Finding the biaxial strain in the (010) plane that gives ZrSnSe2S2 (Cm) the density we want

Our task is to find the biaxial strain in the (010) plane at which ZrSnSe2S2 (Cm) has a density of 4.56 g/cm³, within 0.02 g/cm³. We shall do this by running r2SCAN calculations in VASP. You cannot pick any setting you like, though. A run can be carried out at -3, -1.5, 0, +1.5 and +3 % only.

Our first calculation is at 0 %. The result is 4.67 g/cm³.

With the value currently too high, we can use the fact that stretching a crystal usually lowers its density. This points us to +1.5 %, which gives 4.57 g/cm³.

This is near enough to 4.56 g/cm³, so we stop after two runs.